Question: which of 12 sheets that contain tellurium reaches an interlayer binding energy of 0.248 J/m², within 0.010 J/m²? Candidates are taken one by one and calculated with PBE+D3(BJ) in GPAW.

For each candidate, the layer spacing is already available from earlier work. The table lists them.

| candidate | form | layer spacing (Å) |
|---|---|---|
| ScSbTe2Se | parallel, Te over Te | 10.628 |
| TiTe2 | turned 180°, Te over a deeper Te | 6.636 |
| MoTeSe | parallel, Te over Mo | 6.627 |
| ZrTe2 | turned 180°, Te over Te | 7.346 |
| Bi2Te2Se | turned 180°, Te over Bi | 10.122 |
| Al2TeSe | turned 180°, Se over Te | 8.994 |
| Y2Te2Se | turned 180°, Te over Y | 10.100 |
| Sb2Te2Se | turned 180°, Se over Sb | 9.951 |
| Bi2Te3 | parallel, Te over Te | 11.305 |
| Ga2TeSe | turned 180°, Te over a hollow | 8.044 |
| WTeS | parallel, S over W | 6.423 |
| SbAsTeSe2 | turned 180°, Se over As | 9.591 |

Among sheets that contain tellurium, a larger layer spacing has mostly gone with a lower interlayer binding energy in earlier results. The search uses this to pick candidates.

The first candidate is ZrTe2, with an interlayer binding energy of 0.321 J/m². Above the target. Next is Ga2TeSe, with a layer spacing of 8.044 Å, which is larger. The calculation gives 0.305 J/m². The linear estimate from the last two results is a layer spacing of about 10.531 Å. The closest remaining candidate is ScSbTe2Se (10.628 Å). It gives 0.279 J/m². Since the value lies above the target, we take Bi2Te3, whose layer spacing is larger at 11.305 Å. Its result is 0.229 J/m². No crystal was found. Over four runs, the results narrowed the expected layer spacing to the range from 10.628 Å to 11.305 Å, and the rule used for the search points to the same range. None of the remaining candidates has a layer spacing there. Bi2Te3 came closest, with 0.229 J/m².